Find which of 11 scandium vacancies has a defect formation energy within 0.4 eV of 4.5 eV. Each candidate is calculated in turn, using PBE in GPAW.

Earlier calculations give the outward shift of the neighbours of each candidate, listed below.

```
candidate  crystal structure                                                                 defect  mean outward shift of neighbours (Å)
Sc3Ga8Au3               Immm                            Sc vacancy (18-fold site), cell of 27 atoms                                 −0.01
LiScSn          half-Heusler                                           Sc vacancy, cell of 23 atoms                                 −0.86
ScNbB2                Pmc2_1                                           Sc vacancy, cell of 31 atoms                                  0.03
Sc2MnSe4              spinel                                           Sc vacancy, cell of 27 atoms                                  0.07
ScTaO4                  Cmmm                                           Sc vacancy, cell of 23 atoms                                  0.13
ScN                rock salt                                           Sc vacancy, cell of 31 atoms                                  0.13
ScGaS3                     –                                    Sc vacancy, sheet, cell of 34 atoms                                  0.00
ScRh3B                 Pm-3m                                           Sc vacancy, cell of 39 atoms                                  0.03
ScTaB4                  Pmmm  Sc vacancy, −1.5% biaxial strain in the (001) plane, cell of 23 atoms                                 −0.02
ScAlN2                 P-4m2                                           Sc vacancy, cell of 31 atoms                                  0.18
NaScO2                  R-3m                                           Sc vacancy, cell of 27 atoms                                  0.22
```

Among scandium vacancies, a larger outward shift of the neighbours has mostly gone with a higher defect formation energy in earlier results, and we use this to choose. Candidate 1 is the Sc vacancy in NaScO2, with a defect formation energy of 12.7 eV. Too high. We therefore take the Sc vacancy in ScTaB4, whose outward shift of the neighbours is smaller (−0.02 Å), and obtain 4.5 eV. The result agrees with the target of 4.5 eV within the tolerance, so this is the crystal sought.